## Tuning the Grüneisen parameter of PtS (P4_2/mmc) by pressure

For PtS (P4_2/mmc), the pressure that gives a Grüneisen parameter of 0.30, within 0.02, is sought with PBEsol calculations in Quantum ESPRESSO 7.5. Only the settings 0, 2.5, 5, 7.5 and 10 GPa are available for runs.

The first run, at 2.5 GPa, gives 0.62. One run cannot tell which way lowers the value. A run at 5 GPa gives 0.52. The last two runs, joined by a straight line, point to about 10.5 GPa. 10 GPa is the closest available and gives 0.31. This is within tolerance of the target, 0.30, and the search ends after three runs.

Table of runs, in order of execution:

```
pressure (GPa)  Grüneisen parameter at 300 K
2.5                                     0.62
5                                       0.52
10                                      0.31
```